Biaxial strain in the (100) plane as a control parameter for the mean nearest-neighbour distance of Ta2Si (I4/mcm)

For Ta2Si (I4/mcm), the biaxial strain in the (100) plane is sought at which the mean nearest-neighbour distance comes to 2.606 Å, with a tolerance of 0.003 Å. Each run is a PBEsol calculation in VASP. Calculations are available only at -1.5, 0, +1.5 and +3 %.

The initial run is made at 0 % and gives 2.587 Å. It is known that stretching a crystal usually moves its atoms apart. Given a result that is too low, the search continued with +3 %, which gave 2.621 Å.

A straight line through the last two runs reaches the target at about +1.7 %. The nearest available setting is +1.5 %, which gives 2.604 Å. This result, 2.604 Å at +1.5 %, meets the target of 2.606 Å, so the search ends after three runs.